Among 9 crystals of space group I-4, we seek one whose band gap is 4.30 eV within 0.20 eV, calculating candidates one by one with PBEsol in VASP. Structural relaxation had been carried out in advance with PBE. The following table lists the known mean atomic mass of all candidates.

| candidate | mean atomic mass (u) |
|---|---|
| Hf5GeN8 | 76.9 |
| HfGe5N8 | 46.7 |
| Zr2SiPbO8 | 45.5 |
| ZnSO4 | 26.9 |
| GaInCu2Se4 | 78.4 |
| Li2ZnSnSe4 | 64.2 |
| BaNiSnTe4 | 117.9 |
| Si5Ge2C | 37.2 |
| SrCaW2O8 | 51.9 |

Which candidate to try is decided with reference to crystals of space group I-4, for which earlier work shows that a higher mean atomic mass is mostly accompanied by a smaller band gap.

For BaNiSnTe4, the first crystal calculated, the band gap is 0.00 eV.

The value lies below the target, and HfGe5N8, whose mean atomic mass of 46.7 u is lower, is tried next. The result is 1.11 eV.

As the result falls short of the target, the next candidate should have a lower mean atomic mass. ZnSO4, with 26.9 u, yields 4.43 eV.

This is the crystal that was looked for, and no further candidates need be examined.